# Picking a crystal by its effective electron mass from among sheets that contain tellurium

Using LDA in GPAW, I searched 9 sheets that contain tellurium for an effective electron mass of 0.17 mₑ, within 0.01 mₑ, one calculation at a time. The structures themselves come from an earlier relaxation with r2SCAN+D3(BJ). I started from earlier calculations, which provide the minimum direct gap of every candidate, as listed below.

```
candidate,form,minimum direct gap (eV)
W3MoTeS7,single layer,1.7
WTeSe,single layer,1.4
BiSb3Te5Se,2 layers,0.4
Bi3SbTe3Se3,single layer,1.1
BiSb5Te7Se2,2 layers,0.5
Ga4TeSeS2,2 layers,0.9
BiSb5Te9,2 layers,0.5
Sb6Te4Se4S,single layer,1.0
In4TeSeS2,2 layers,1.0
```

Earlier results for sheets that contain tellurium show that those with a larger minimum direct gap mostly have a larger effective electron mass, and I used this to guide my choice.

1. I started with WTeSe, which gives 0.36 mₑ.
2. Since the value is too high, I chose Ga4TeSeS2, with a minimum direct gap of 0.9 eV, which is smaller. The result is 0.17 mₑ.

So this is the crystal the search was meant to find.